Screening crystals that contain lanthanum by volume per atom

The task is to pick from 9 crystals that contain lanthanum the one whose volume per atom is 26.832 Å³, to within 0.800 Å³. Each candidate in turn is calculated with PBE, using the unnamed plane-wave code.

The table gives the known mean atomic mass of each candidate.

```
candidate              mean atomic mass (u)
La3Pb (Cu3Au type)                      156
LaLuAl2O6 (P-3m1)                        46
La2MgCdAg4 (P4/mmm)                     106
NaLaTi4Pb2O12 (P-42m)                    48
LaPO4 (I4_1/amd)                         39
LaInAg2 (Heusler)                       117
LaRu3Si2 (P6/mmm)                        83
LaAs (zinc blende)                      107
LaCrSb3 (Pbcm)                          111
```

Earlier results for crystals that contain lanthanum link the two properties: a higher mean atomic mass usually means a larger volume per atom. We use this to choose.

The first candidate is LaAs. Its volume per atom comes out as 39.450 Å³. Since the value is too high, the next candidate has a lower mean atomic mass. That is NaLaTi4Pb2O12, with 48 u. Its result is 12.150 Å³. The last two results, joined by a straight line, point to a mean atomic mass of about 80 u. Nearest among the remaining crystals is LaRu3Si2, with 83 u. Its result is 16.864 Å³. The result falls short of the target, so a higher mean atomic mass is needed. La2MgCdAg4 has 106 u and gives 23.976 Å³. No crystal was found. Judging by the results and the search rule, the wanted mean atomic mass lies between 106 u and 107 u. Every untried candidate falls outside this window. The nearest value came from La2MgCdAg4, with 23.976 Å³.